**Search for a target elastic constant C33 among crystals that contain silver**

Among 11 crystals that contain silver, one is sought whose elastic constant C33 equals 150.46 GPa within 9.00 GPa. Each candidate is calculated in turn with PET-OMAD-S in UPET.

Earlier calculations give the volume per atom of each candidate, as listed in the following table.

```
candidate	structure	volume per atom (Å³)
InAgAu2	P3m1	18.18
InAgO2	P6_3/mmc	14.68
ZnAg2SnS4	I-42m	22.25
SrAgGe3	I4mm	21.43
AgPtBi2	P-3m1	23.82
GaCuAg	I4mm	14.36
Cu2AgIr	P3m1	13.51
Cu2AgAu	P4/mmm	14.08
SrAg2Si2	I4/mmm	19.53
AgSbSeS	R3m	21.47
AgIr3	P4/mmm	14.69
```

Earlier results for crystals that contain silver indicate that the volume per atom and the elastic constant C33 mostly move in opposite directions. Candidates with a larger volume per atom are therefore expected to have a lower elastic constant C33.

The calculation for GaCuAg, the first candidate, gives 133.28 GPa.

Since the result is below the target, a crystal with a smaller volume per atom is chosen next. This is Cu2AgIr, whose volume per atom is 13.51 Å³, and its result is 275.32 GPa.

Drawing a straight line through the two most recent results points to a volume per atom near 14.26 Å³. Among the crystals left, Cu2AgAu, at 14.08 Å³, is nearest, and its result is 154.62 GPa.

This crystal meets the target of 150.46 GPa within the tolerance, and the search ends after three runs.